Selection from films with (11-20) faces by surface energy

To find which of 9 films with (11-20) faces reaches a surface energy of 1.1 J/m² within 0.1 J/m², the surface energy is calculated for one candidate after another with LDA in VASP 6.6.1. Previously calculated mean nearest-neighbour distance for each candidate:

| candidate | crystal structure | film | mean nearest-neighbour distance (Å) |
|---|---|---|---|
| ZrMoCN(11-20) | P3m1 | 7.5 Å | 2.0880 |
| Al3BAs4(11-20) | R3m | 7.7 Å | 2.2770 |
| HfTiC2(11-20) | R-3m | 6.3 Å | 2.0394 |
| BiSb(11-20) | R3m | 11.0 Å | 2.9004 |
| BN(11-20) | wurtzite | 5.1 Å | 1.4536 |
| LiGaO2(11-20) | R-3m | 8.7 Å | 1.9283 |
| PtBi(11-20) | NiAs type | 6.5 Å | 2.7500 |
| ScAlCu2O4(11-20) | P-3m1 | 4.5 Å | 1.8218 |
| CdHgTeS(11-20) | P3m1 | 8.7 Å | 2.5372 |

Trend from earlier results, limited to films with (11-20) faces: larger mean nearest-neighbour distance, mostly lower surface energy. Candidates are picked accordingly. Starting with Al3BAs4(11-20) gives a surface energy of 0.7 J/m². Too low. The next choice is HfTiC2(11-20), whose mean nearest-neighbour distance is smaller at 2.0394 Å. It yields 3.9 J/m². A straight line through the last two results puts the target at a mean nearest-neighbour distance of about 2.2473 Å. Of the remaining candidates, ZrMoCN(11-20) comes nearest, with 2.0880 Å. It gives 3.0 J/m². Outcome: none. Interval for the mean nearest-neighbour distance, from the results and the search rule: 2.0880 Å to 2.2770 Å. Untried candidates in that interval: none. Closest result: Al3BAs4(11-20), 0.7 J/m².